This record follows a search through 10 crystals that contain aluminium for a Young's modulus of 269 GPa, within 8 GPa. Each candidate is calculated in turn with PET-OMAD-S, using UPET.

The formation energy of each candidate is known from earlier calculations and is listed below.

| candidate | formation energy (eV/atom) |
|---|---|
| TiAlCu2 (P4mm) | -0.208 |
| Al5Cu (Pmmm) | -0.022 |
| Al8SbAs6P (Pmm2) | -0.395 |
| Sc3AlGa2N6 (C2/m) | -1.297 |
| Al2GaAs2N (Imm2) | -0.459 |
| SrAl2Si2 (P-3m1) | -0.300 |
| Sc2Al3In3N8 (Cmm2) | -0.931 |
| AlCuRu (half-Heusler) | 0.245 |
| Al4As3P (Pmm2) | -0.463 |
| AlGaIn3Sb5 (Cm) | -0.086 |

Among crystals that contain aluminium, a higher formation energy has mostly gone with a lower Young's modulus in earlier results. We use this to pick the next candidate. The first candidate is AlGaIn3Sb5, whose Young's modulus comes out at 58 GPa. Since the value falls short of the target, Sc2Al3In3N8 was taken next because of its lower formation energy of -0.931 eV/atom. The result is 157 GPa. Too low. Moving to a lower formation energy, the search takes Sc3AlGa2N6, at -1.297 eV/atom, which returns 299 GPa. The search ends here without a match. Judging by the results so far and the rule that guided the search, the crystal we are looking for should have a formation energy between -1.297 eV/atom and -0.931 eV/atom, but none of the candidates not yet computed falls in that range. The closest result came from Sc3AlGa2N6, at 299 GPa.